The aim is to find, among 8 films that contain nitrogen, a crystal whose ionisation energy is 4.9 eV within 0.1 eV. Each candidate is calculated in turn with PBEsol in VASP.

The mean nearest-neighbour distance of each candidate is known from earlier calculations. The values are listed below.

```json
[
  {"candidate": "In2AsN(11-20)", "crystal structure": "P3m1", "film": "7.7 Å", "mean nearest-neighbour distance (Å)": 2.236},
  {"candidate": "MgGeN2(11-20)", "crystal structure": "R3m", "film": "4.8 Å", "mean nearest-neighbour distance (Å)": 1.838},
  {"candidate": "MgSnN2(11-20)", "crystal structure": "R3m", "film": "5.1 Å", "mean nearest-neighbour distance (Å)": 1.994},
  {"candidate": "AlGaB2N4(010)", "crystal structure": "Cm", "film": "5.7 Å", "mean nearest-neighbour distance (Å)": 1.584},
  {"candidate": "Sc2GaN3(10-10)", "crystal structure": "P-3m1", "film": "8.1 Å", "mean nearest-neighbour distance (Å)": 2.018},
  {"candidate": "AlGa2N3(010)", "crystal structure": "Immm", "film": "8.3 Å", "mean nearest-neighbour distance (Å)": 2.055},
  {"candidate": "GaNO4(100)", "crystal structure": "I-4", "film": "4.5 Å", "mean nearest-neighbour distance (Å)": 1.422},
  {"candidate": "Sc5Al3In2N10(11-20)", "crystal structure": "–", "film": "8 Å, In at the surface", "mean nearest-neighbour distance (Å)": 2.084}
]
```

Earlier results for films that contain nitrogen show that those with a larger mean nearest-neighbour distance mostly have a lower ionisation energy. This guides the choice among the candidates.

1. Candidate 1 is AlGa2N3(010). Its ionisation energy is 4.6 eV.
2. The result is below the target. A smaller mean nearest-neighbour distance is chosen next: MgSnN2(11-20), with 1.994 Å, which gives 5.0 eV.

This crystal is the one that was sought. Its value matches the target of 4.9 eV within the tolerance.